To find the strain along [001] under uniaxial stress that brings the density of TiN (rock salt) to 5.607 g/cm³ (within 0.004 g/cm³), I ran a series of GFN1-xTB calculations with tblite 0.8.0. You can't pick an arbitrary value here. Runs are possible only at -2, -1, 0, +1 and +2 %.

I started at +1 %, which gives 5.583 g/cm³.

At this point the result is too low. The physics helps here: stretching a crystal usually lowers its density. So 0 % is the sensible next step, and it returns 5.605 g/cm³. That is within the tolerance, so the search stops here.